# Looking for a target minimum direct gap among crystals of space group P-3m1

Out of 12 crystals of space group P-3m1, we want the one with a minimum direct gap of 0.597 eV, give or take 0.090 eV. Each candidate gets its own LDA run in Quantum ESPRESSO. We didn't relax the structures in this step. They'd been relaxed with PBE+D3(BJ) before. The table lists the mean atomic mass for each candidate. We have those numbers already.

```
candidate,mean atomic mass (u)
CaH2O2,14.82
Ga2SeS,62.62
TiSn4S10,56.22
ZrSn4Se10,90.38
Pd3P2S8,49.05
In2SeS,85.17
HfSb2H2O6,47.27
Al2SeS,41.25
MgB2Br8,62.29
ZrHfS4,66.33
W2SeS3,90.47
HfSnS4,70.91
```

Earlier results for crystals of space group P-3m1 show a pattern. Those with a higher mean atomic mass mostly have a smaller minimum direct gap. We use that to pick the next candidate. The first run is Al2SeS, and it gives 2.250 eV. That's above the target. We go for a higher mean atomic mass: HfSnS4, with 70.91 u. Result: 1.462 eV. Above target. Next is ZrSn4Se10, whose mean atomic mass is higher, at 90.38 u. We get 0.632 eV. That is close enough to 0.597 eV. We are done after three runs.